Using PBEsol in VASP, runs on TiRh (P4/mmm) are made at several values of strain along [001] under uniaxial stress until the uniaxial stress comes to -2.71 GPa, within 0.40 GPa. Calculations could be carried out only at the following settings: -3, -1.5, +1.5 and +3 %.

A first calculation was made at -1.5 %. It gave -1.74 GPa.

The present result is too high, and because more stretching needs more tensile stress, the appropriate side of the range is clear. The next run, at -3 %, returned -2.97 GPa.

The target is thus met within the tolerance, and the search concludes.